At which pressure does the minimum direct gap of MgS (rock salt) come to 6.1 eV, within 0.1 eV? The question is addressed by calculations with G0W0@LDA, carried out in ABINIT 10.8.3. The crystal structures were relaxed beforehand with PBEsol. Calculations are available only at 0, 3, 6, 9 and 12 GPa, so the question can be answered only for these settings.

At 0 GPa, the initial calculation yields 5.2 eV. Because the opening run at the extreme end of the range already produced a value below the target, the search could move in one direction only. At 3 GPa the result was 5.5 eV. Drawing a straight line through the two most recent results puts the target near 9.0 GPa. The closest setting that can be used, 9 GPa, yields 6.1 eV. In total three runs were needed, as this result falls within the tolerance.